The target is a volume per atom of 22.57 Å³ ± 0.03 Å³ for PtTe (R-3m). The biaxial strain in the (0001) plane is varied and each setting is evaluated with PBE+D3(BJ) in VASP. Calculations are available only at the following settings: -2, -1, 0, +1 and +2 %.

At 0 %, the initial calculation yields 22.32 Å³. The result so far is too low. Given that stretching a crystal usually gives it more volume, +1 % is chosen next and yields 22.48 Å³. The linear estimate is +1.6 %. The nearest setting, +2 %, is calculated next and gives 22.65 Å³. The search terminates with no qualifying setting. Between the neighbouring settings +1 % and +2 % the result crosses the target of 22.57 Å³, but both values miss it by more than the tolerance. +2 % comes closest with 22.65 Å³, and linear interpolation locates the target at roughly +1.5 %.

The complete run sequence, in order of execution, is given below.

```json
[
  {"strain (%)": 0, "volume per atom (Å³)": 22.32},
  {"strain (%)": 1, "volume per atom (Å³)": 22.48},
  {"strain (%)": 2, "volume per atom (Å³)": 22.65}
]
```